KInS2 (R-3m): choosing the biaxial strain in the (0001) plane to obtain a given mean nearest-neighbour distance

To find the biaxial strain in the (0001) plane that brings the mean nearest-neighbour distance of KInS2 (R-3m) to 2.7771 Å within 0.0020 Å, a series of PBEsol calculations was run in VASP. Calculations are, however, available only at -0.75, 0, +0.75 and +1.5 %, so the answer must be drawn from these settings alone.

The calculation at 0 % returns 2.7723 Å. Because stretching a crystal usually moves its atoms apart, a value that is too low indicates which side of the range to explore. The next run, at +0.75 %, yields 2.7804 Å. The search ends without success. Settings 0 % and +0.75 % are adjacent and bracket the target of 2.7771 Å, yet both results fall outside the tolerance. Of these, +0.75 % comes closest, giving 2.7804 Å, and a straight line between the two results would meet the target at roughly +0.44 %.